The task is to find the biaxial strain in the (0001) plane for which the density of Zr2HfN3 (P-3m1) equals 9.224 g/cm³, allowing 0.020 g/cm³. Runs are done with SevenNet-l3i5 in SevenNet 0.13.0. We are restricted to -3, -2, -1 and 0 %. Any other setting cannot be run.

First run at −1 %: 9.320 g/cm³. The result is too high, and stretching a crystal usually lowers its density. Moved to 0 % accordingly, which gives 9.224 g/cm³. Inside the tolerance, so search finished. Total: two runs.